The aim is to find the thickness of a film with (001) faces that brings the mean nearest-neighbour distance of HfC (rock salt) to 2.280 Å, within 0.002 Å. We answer this with PBE in GPAW. The available settings are limited to 4.7, 9.3, 14 and 18.6 Å.

The first run, at 4.7 Å, gives 2.222 Å. Because the first run already sits at the end of the available range and its result is too low, the search continues on the one remaining side with 9.3 Å, which yields 2.280 Å. This satisfies the tolerance, and the search concludes.